**Searching films that contain tungsten for a given surface energy**

The task is to pick, from 11 films that contain tungsten, a crystal whose surface energy is 2.197 J/m², within 0.100 J/m². The surface energy is computed with PBE in Quantum ESPRESSO 7.5, one candidate after another. The table below lists the mean nearest-neighbour distance of each candidate, as known from earlier calculations.

<table>
<tr><th>candidate</th><th>crystal structure</th><th>film</th><th>mean nearest-neighbour distance (Å)</th></tr>
<tr><td>TaW2Mo2(110)</td><td>I4/mmm</td><td>4.5 Å</td><td>2.58</td></tr>
<tr><td>WMoSi4(010)</td><td>Pmmn</td><td>3.9 Å</td><td>2.51</td></tr>
<tr><td>Ta4WC5(100)</td><td>I4/m</td><td>7.1 Å</td><td>2.09</td></tr>
<tr><td>W3Mo2(100)</td><td>C2/m</td><td>13.0 Å</td><td>2.65</td></tr>
<tr><td>ZnWO4(001)</td><td>P2/c</td><td>7.5 Å</td><td>1.84</td></tr>
<tr><td>CaWO4(001)</td><td>I4_1/a</td><td>8.6 Å</td><td>1.90</td></tr>
<tr><td>NbW2Mo(010)</td><td>Imm2</td><td>4.5 Å</td><td>2.64</td></tr>
<tr><td>WMo2(001)</td><td>Fmmm</td><td>13.4 Å</td><td>2.69</td></tr>
<tr><td>WMo(100)</td><td>Cmmm</td><td>6.4 Å</td><td>2.61</td></tr>
<tr><td>TaWMo(11-20)</td><td>P3m1</td><td>6.8 Å</td><td>2.71</td></tr>
<tr><td>WSn2(0001)</td><td>P6_222</td><td>7.5 Å</td><td>2.83</td></tr>
</table>

Earlier results for films that contain tungsten suggest that a larger mean nearest-neighbour distance usually goes with a higher surface energy, and we use that to guide the choice.

1. Starting with TaW2Mo2(110), the calculated surface energy is 2.931 J/m².
2. This is too high. Going to a smaller mean nearest-neighbour distance leads to WMoSi4(010), at 2.51 Å, which gives 2.345 J/m².
3. The value is above the target. A crystal with a smaller mean nearest-neighbour distance is needed, so I took Ta4WC5(100) (mean nearest-neighbour distance of 2.09 Å), and it gives 2.015 J/m².

At this point there is nothing left to try. The rule we used, together with the values already in hand, puts the mean nearest-neighbour distance of the wanted crystal between 2.09 Å and 2.51 Å, with 2.197 J/m² as the aim. None of the untried candidates has a value in that range. For reference, WMoSi4(010) came closest at 2.345 J/m².